# Finding the biaxial strain in the (001) plane that gives SiSn (Cm) the wanted strain normal to the plane

This search looks for the biaxial strain in the (001) plane that brings the strain normal to the plane of SiSn (Cm) to -0.554 %, within 0.100 %, using PBEsol in the unnamed code. The settings open to us are limited to -1.5, -0.75, +0.75 and +1.5 %.

The first run, at -0.75 %, gives 0.574 %. A crystal that is stretched in a plane usually gets thinner across it. With the current value too high, that points to +1.5 %, which gives -1.081 %. Following a straight line through the last two runs, about +0.78 % should hit the target. At +0.75 %, the nearest setting available, the result is -0.544 %. Close enough to -0.554 %, and the search stops here.